## Finding the right biaxial strain in the (11-20) plane for a target mean nearest-neighbour distance of AlGa2P3 (P3m1)

For AlGa2P3 (P3m1), which biaxial strain in the (11-20) plane brings the mean nearest-neighbour distance to 2.426 Å, give or take 0.001 Å? We find out by running GFN1-xTB in tblite 0.8.0. Only the settings -1, -0.5, 0, +0.5 and +1 % can actually be computed here.

Our first calculation is at 0 %, and it gives 2.420 Å. The current value is too low. From physics, stretching a crystal usually moves its atoms apart, so the search moves on to +1 %. The result is 2.430 Å.

A linear estimate from the last two points puts the target near +0.60 %, so we run at +0.5 %, the closest setting, and get 2.426 Å. This lands close enough to 2.426 Å, and we stop.